**The volume per atom of crystals of space group P6_3/mmc that contain selenium: a targeted search**

The question addressed here is which of 11 crystals of space group P6_3/mmc that contain selenium has a volume per atom of 20.6 Å³, within 0.6 Å³. The volume per atom is calculated with PBE in VASP, one candidate at a time. Prior to the search, the mean atomic mass of each candidate is known. These values are given below.

| candidate | mean atomic mass (u) |
|---|---|
| InWSe3 | 107.11 |
| Ti3Se | 55.64 |
| Be3Se2O | 33.50 |
| Be2Se3 | 50.99 |
| AlSbSe3 | 77.13 |
| As3Se | 75.93 |
| B2Se | 33.53 |
| As2Se | 76.27 |
| Sb3Se | 111.06 |
| Be2Se | 32.33 |
| SbSe | 100.37 |

In earlier results for crystals of space group P6_3/mmc that contain selenium, the mean atomic mass and the volume per atom mostly rise together: a higher mean atomic mass goes with a larger volume per atom. This is used to select candidates.

The first candidate is AlSbSe3, whose volume per atom comes out as 27.5 Å³.

The result lies above the target. Moving to a lower mean atomic mass, the next candidate is Be2Se3, at 50.99 u, and it gives 17.5 Å³.

A straight line through the last two results puts the target at a mean atomic mass of about 59.09 u. Of the remaining candidates, Ti3Se comes nearest (55.64 u), and it gives 16.0 Å³.

The value obtained for Ti3Se departs from the target rather than approaching it. This shows that the mean atomic mass is not the only relevant factor, and further candidates are considered. As the value falls short of the target, the next candidate is chosen with a higher mean atomic mass. This is As3Se (75.93 u), which yields 20.9 Å³.

The result matches the target of 20.6 Å³, so this is the crystal that was looked for.